### A target bulk modulus among crystals that contain oxygen

Among 12 crystals that contain oxygen, I looked for one with a bulk modulus of 61 GPa, within 5 GPa. I calculated the bulk modulus with MACE-MPA-0 in MACE 0.3.16, one candidate at a time. For reference, this table shows the formation energy of each candidate from earlier calculations.

| candidate | structure | formation energy (eV/atom) |
|---|---|---|
| LuScTi2O6 | P-3m1 | −3.349 |
| In4TeSeO4 | C2/m | −1.186 |
| Pd4Se3O | I-42m | −0.326 |
| Zn4TeSe2O | P-42m | −0.752 |
| CaTeO4 | P6_222 | −1.829 |
| BaBe3O4 | P-62c | −2.828 |
| KScSn2O6 | Amm2 | −2.087 |
| HfTiPb2O6 | P4/mmm | −2.562 |
| Mg3ZnO4 | C2/m | −2.488 |
| Si3GeO8 | Cmmm | −2.521 |
| Ag3PO3 | R3c | −0.919 |
| RbLaAu4O8 | I-4 | −1.084 |

Earlier results show that, among crystals that contain oxygen, a higher formation energy mostly goes with a lower bulk modulus. This guided which candidate I tried next.

The first candidate was RbLaAu4O8. Its bulk modulus came out as 88 GPa. Since the result was too high, the next candidate needed a higher formation energy. I chose Zn4TeSe2O, with −0.752 eV/atom, and got 61 GPa. That matches the target of 61 GPa within the tolerance, which makes this crystal the one sought. The search took two runs.